For PtSe2 (single layer), the biaxial strain in its plane is varied until the calculated film height equals 2.773 Å within 0.009 Å. All runs use PBE in SIESTA. Only the following settings can be evaluated: -1.5, 0, +1.5 and +3 %.

At 0 %, the initial run gives 2.711 Å. With the value too low and only one run available, the correct direction is unknown. A run at -1.5 % gives 2.774 Å. This satisfies the tolerance, and the search is concluded. By interpolation between the runs, a value of exactly 2.773 Å corresponds to about -1.48 %.